Sequential optB88-vdW calculations in SIESTA are used to identify, among 12 crystals that contain tellurium, a crystal with a density of states near the Fermi level of 0.693 states/eV per atom within 0.030 states/eV per atom. Geometries were taken from a preceding rev-vdW-DF2 relaxation. The following table lists the known mean atomic mass of each candidate.

```
candidate           mean atomic mass (u)
HfTaTe4 (P2/m)                       145
ReWTe3Se (P3m1)                      139
Cr2PtTe4Se2 (P3m1)                   107
TaBiTe4 (P-6m2)                      150
TiReTe4 (P-6m2)                      124
HfMoTeS3 (P3m1)                       83
Sc2GeTe3Se (R3m)                      89
CrTe2 (P-3m1)                        102
FeBiSbTe4 (R3m)                      128
NbWTe4 (P-6m2)                       131
TaNbTe4 (P-6m2)                      131
In3BiTe4Se2 (R3m)                    122
```

Candidates are ordered using a trend found earlier for crystals that contain tellurium, in which a higher mean atomic mass mostly goes with a higher density of states near the Fermi level.

The first calculation, for Cr2PtTe4Se2, yields 0.416 states/eV per atom.

The last value lies below the target. Moving to a higher mean atomic mass, TaNbTe4 (131 u) is calculated, and 0.977 states/eV per atom is obtained.

From a linear fit to the last two results, the target corresponds to a mean atomic mass near 119 u. In3BiTe4Se2, at 122 u, is calculated next: 0.240 states/eV per atom.

Linear estimate: mean atomic mass of about 128 u. Among the remaining candidates, FeBiSbTe4 (128 u) is nearest and yields 0.685 states/eV per atom.

As this result lies within tolerance of the target value, this crystal is the one sought.